We want to find the pressure at which the lattice parameter a of InCuBr4 (C2/m) reaches 12.28 Å, within 0.03 Å. To answer this, we run calculations with PBE+D3(BJ) in VASP. The calculations are possible at 0, 0.5, 1, 1.5 and 2 GPa and at no other setting.

We start at 2 GPa and obtain 12.09 Å.

So far the result is too low. We know that pressure usually shortens the lattice parameters. This points to 1 GPa, which yields 12.28 Å. This lies within the tolerance of the target, so the search ends after two runs.